Selecting the biaxial strain in the (0001) plane for a given volume per atom in AlInO3 (P6_3/mmc)

Calculations with PBEsol in VASP are used to find the biaxial strain in the (0001) plane at which the volume per atom of AlInO3 (P6_3/mmc) matches 10.99 Å³, with a tolerance of 0.01 Å³. Runs were possible at -0.5, 0, +0.5 and +1 % only, and the discussion below is confined to these settings.

As a starting point, the calculation at 0 % gives 10.93 Å³. At +0.5 %, the calculation gives 10.99 Å³. This setting was selected because the preceding value was too low and because stretching a crystal usually gives it more volume. This lies within the tolerance, and the search therefore ends after two runs.